# Crystals of space group P-4m2 that contain chlorine selected by their maximum zone-centre phonon frequency without LO shift

The aim is to find, among 8 crystals of space group P-4m2 that contain chlorine, a crystal with a maximum zone-centre phonon frequency without LO shift of 310 cm⁻¹, allowing 20 cm⁻¹. Calculations with PBEsol in VASP are done for one candidate after another. As a starting point, the following table gives the mean nearest-neighbour distance of each candidate, taken from earlier calculations.

```
candidate     mean nearest-neighbour distance (Å)
CuAgCl2                                    2.3583
Sn2NCl                                     2.3645
Pt2NCl                                     2.1212
Cs2Pb2Br3Cl3                               3.0859
ZrPCl                                      2.6098
Pb2NCl                                     2.5000
Pd2NCl                                     2.1121
Ni2NCl                                     1.9595
```

Earlier results give a useful pointer here: among crystals of space group P-4m2 that contain chlorine, those with a larger mean nearest-neighbour distance tend, in most cases, to have a lower maximum zone-centre phonon frequency without LO shift.

A first calculation on Cs2Pb2Br3Cl3 yields 213 cm⁻¹. This is too low, so a crystal with a smaller mean nearest-neighbour distance is chosen next: ZrPCl, with a mean nearest-neighbour distance of 2.6098 Å. It gives 324 cm⁻¹. The search thus ends with this crystal, which matches the target of 310 cm⁻¹ within the tolerance. In total it took two runs.